We want to find the biaxial strain in its plane at which Hf2SnSe3S3 (single layer) has a film height of 3.31 Å, within 0.01 Å. The runs are done with PBE in VASP 6.6.1. Keep in mind that calculations are available only at -3, -1.5, 0, +1.5 and +3 %, so the answer has to be one of these settings.

The first run, at 0 %, gives 3.39 Å. Since the result lies above the target and a single run shows no trend, we add a run at -1.5 %. It gives 3.46 Å. Drawing a straight line through the last two results, we expect the target at about +1.7 %. The nearest setting we can use is +1.5 %, and it gives 3.32 Å. This is within the tolerance, so the search stops here.